From a set of 12 point defects in crystals that contain cadmium, a crystal with a maximum gap near the Fermi level of 0.76 eV (tolerance 0.07 eV) is sought. The calculations are carried out with HSE06 in the unnamed plane-wave code, for one candidate at a time.

For each candidate, the distance to the site's neighbours is available from earlier work and appears in the table below.

| candidate | crystal structure | defect | mean distance to neighbours (Å) |
|---|---|---|---|
| CdSnO3 | Pnma | Ga-doped, cell of 40 atoms | 2.0054 |
| Zn4CdTe4Se | Imm2 | Hg-doped, cell of 50 atoms | 2.7556 |
| Cd2SnO4 | Pbam | Al-doped, cell of 28 atoms | 1.9503 |
| In4CdP4S | R3m | Al-doped, cell of 40 atoms | 2.4127 |
| CdAg2GeTe2Se2 | C2 | Pb-doped, cell of 32 atoms | 3.0096 |
| CdSiSnO5 | C2/c | Ga-doped, cell of 32 atoms | 1.8293 |
| CdS | wurtzite | Lu-doped, cell of 36 atoms | 2.5684 |
| CdP2 | Pna2_1 | Zn-doped, cell of 24 atoms | 2.4637 |
| Al4CdP4Se | R3m | S-doped, cell of 40 atoms | 2.4823 |
| Cd2Sn2Sb3P | C2 | 8.33% Bi | 2.9709 |
| BeCd3S4 | P-43m | Se-doped, cell of 32 atoms | 2.2852 |
| ZnCd5Se2S4 | Cm | Cl-doped, cell of 24 atoms | 2.7680 |

In earlier results for point defects in crystals that contain cadmium, those with a larger distance to the site's neighbours have, for the most part, a smaller maximum gap near the Fermi level. The selection of candidates takes this into account.

The initial calculation, for Al-doped Cd2SnO4, returns 1.55 eV. Too high, so Al-doped In4CdP4S is tried next, with a larger distance to the site's neighbours of 2.4127 Å. Its result is 1.39 eV. That is too high, so the next candidate has a larger distance to the site's neighbours: Hg-doped Zn4CdTe4Se, at 2.7556 Å. It gives 1.81 eV. The result for Hg-doped Zn4CdTe4Se runs against the expected trend, moving away from the target. The distance to the site's neighbours therefore offers only partial guidance, and the search continues. With the value too high, Pb-doped CdAg2GeTe2Se2 is chosen next for its larger distance to the site's neighbours of 3.0096 Å. The calculation returns 0.73 eV. This is close enough to the target of 0.76 eV, and the search concludes with this crystal after four runs.